Calculations with r2SCAN in VASP 6.6.1 were used to determine the biaxial strain in the (10-10) plane for which CuAgAu3Sn3 (P3m1) reaches a mean nearest-neighbour distance of 2.713 Å, within 0.004 Å. Calculations are available only at -3, -1.5, 0, +1.5 and +3 %, so the answer is limited to these settings.

A first calculation at 0 % yields 2.721 Å. Given that stretching a crystal usually moves its atoms apart, a value that is too high points toward -3 %, and the run there gave 2.683 Å. With the target between the values at -3 % and 0 %, we tried -1.5 %, between the two, which yields 2.701 Å. Between the neighbouring settings -1.5 % and 0 % the result crosses the target of 2.713 Å, but neither lies within the tolerance, so no available setting fits. Of the two, 0 % comes closest with 2.721 Å, and a linear estimate puts the target at about -0.6 %.